Our task is to find the share of Pb replaced by Ca at which PbI2 (CdI2 type) has a volume per atom of 42.12 Å³, within 0.08 Å³. We shall do this by running r2SCAN+rVV10 calculations in the unnamed plane-wave code. We are limited to a fixed set of settings here, namely 0, 25, 50, 75 and 100 %, so no other values can be chosen.

At 25 %, the first run comes out at 41.92 Å³. We are below the target, and we cannot tell from one result which way to go. A run at 75 % gives 40.84 Å³. The result moved away from the target, so we turn round and try 0 %, which gives 42.34 Å³. No setting meets the tolerance. The target of 42.12 Å³ falls between the results for 0 % and 25 %, which are next to each other in the list of settings. Of these, 25 % comes closest, giving 41.92 Å³. Drawing a straight line between the two results suggests the target would be reached at roughly 13 %.

The table below lists every run described above, in the order in which they were carried out.

| share replaced (%) | volume per atom (Å³) |
|---|---|
| 25 | 41.92 |
| 75 | 40.84 |
| 0 | 42.34 |